## Searching crystals that contain scandium for a wanted band gap

Which of 9 crystals that contain scandium has a band gap of 1.8 eV, within 0.1 eV? To find out, we run PBE calculations in FLEUR, one candidate per run. Before any of these calculations, the crystal structures had been relaxed with PBEsol, which is another method.

Already known for each candidate is its mean atomic mass, shown below.

| candidate | structure | mean atomic mass (u) |
|---|---|---|
| Sc2Al2GaInN6 | C2 | 34 |
| ScGaAs2 | R-3m | 66 |
| ScTlSe2 | R-3m | 102 |
| LaScIr4 | F-43m | 159 |
| ScNbPb2O6 | P4/mmm | 65 |
| MgSc2O4 | spinel | 25 |
| ScHfV2Al4Sb4 | C222 | 77 |
| Sc5InN6 | P4/mmm | 35 |
| LuSc4N5 | I4/m | 42 |

Here is what guides the choice: among crystals that contain scandium, a higher mean atomic mass mostly goes with a smaller band gap, going by earlier results.

The search opens with MgSc2O4, with a band gap of 3.9 eV. The value is too high. A crystal with a higher mean atomic mass is taken next, ScTlSe2 (102 u), and gives 0.4 eV. If the change between the last two results were linear, the target would sit at a mean atomic mass of about 71 u. Among those left, ScGaAs2 is closest at 66 u. It gives 0.0 eV. So ScGaAs2 is a step the wrong way, which tells us there's more to this than the mean atomic mass. Since the last result was too low, a candidate with a lower mean atomic mass was taken. For Sc2Al2GaInN6 (34 u), 1.8 eV was obtained. So the search is over, since this crystal is the one being looked for.